# Screening crystals of space group Immm by volume per atom

Using MACE-MPA-0 in MACE, we search 12 crystals of space group Immm for one with a volume per atom of 8.4 Å³, allowing a deviation of 0.3 Å³. Candidates are calculated one at a time. We already have the mean atomic mass for all candidates, as listed below.

| candidate | mean atomic mass (u) |
|---|---|
| ZnPb2TeSe2 | 127.55 |
| Hf3SiO8 | 57.63 |
| NiIr2Si6 | 67.96 |
| Hf3V2N5 | 70.74 |
| Zr3V2N5 | 44.56 |
| Ti3V2N5 | 31.55 |
| V3B4 | 28.01 |
| CoNi2Ge6 | 68.01 |
| V3WSi8 | 46.78 |
| Zr2TiC3 | 44.39 |
| Ti2TaC3 | 52.12 |
| Fe3Ni2 | 56.98 |

The choice of candidate is guided by earlier results for crystals of space group Immm, in which a higher mean atomic mass mostly came with a larger volume per atom.

For Ti2TaC3, the first candidate, the calculated volume per atom is 10.5 Å³. Since the result is above the target, we look for a lower mean atomic mass. Zr2TiC3, at 44.39 u, gives 12.4 Å³. The result for Zr2TiC3 went the wrong way, despite the rule of thumb. The mean atomic mass alone does not settle the question, so we keep searching. Since the result is above the target, we look for a lower mean atomic mass. V3B4, at 28.01 u, gives 8.6 Å³. Since this is close enough to 8.4 Å³, we have found the crystal and stop here after three runs.